This search looks for an effective electron mass of 0.18 mₑ, within 0.03 mₑ, among 15 crystals that contain phosphorus. Each candidate is calculated in turn with r2SCAN in the unnamed plane-wave code. Known values of the band gap, from earlier calculations, are listed for each candidate in the table.

| candidate | structure | band gap (eV) |
|---|---|---|
| Al2GaB3P6 | P3m1 | 0.685 |
| B3Sb2P | P3m1 | 0.630 |
| AlGa2In3As3P3 | P31c | 0.629 |
| Sr2ZnAsP | Cmc2_1 | 0.907 |
| Al3Ga2InP6 | P3m1 | 1.501 |
| AlGa4Sb3AsP | P1 | 0.831 |
| K2ZnCdP2 | P-6m2 | 0.576 |
| Al5SbAsP3 | R3m | 0.412 |
| Cs4Ca4SbAs2P | I4mm | 2.020 |
| TiGeP2O | Cc | 0.907 |
| Ag5PS4Cl2 | Amm2 | 1.835 |
| HgP4 | P2_1/c | 0.826 |
| Na3PSe2S2 | Fmm2 | 2.004 |
| TaNbP2O10 | P4mm | 3.707 |
| Ga6Sb4AsP | Cm | 0.437 |

Earlier results for crystals that contain phosphorus show that a larger band gap mostly goes with a larger effective electron mass. This trend guides the choice of candidates.

We start with Na3PSe2S2, which gives 0.63 mₑ. This exceeds the target. The next candidate has a smaller band gap. We choose Sr2ZnAsP, with 0.907 eV, which yields 0.18 mₑ. This crystal is therefore the one sought, and the search ends.